For CdO (zinc blende), we search for the thickness of a film with (110) faces that brings the electron affinity to 5.0 eV. A result within 0.1 eV counts as a match. The method is PBE+D3(BJ), and the program is Quantum ESPRESSO 7.5. The crystal structures were relaxed with PBE before these calculations. Only the following settings are possible for the runs: 3.6, 7.3, 10.9 and 14.6 Å.

We start at 10.9 Å. The result is 5.2 eV. That is too high. To find out which way to go, we make a second run at 7.3 Å. The result is 5.0 eV. This is within the tolerance, and the search is finished.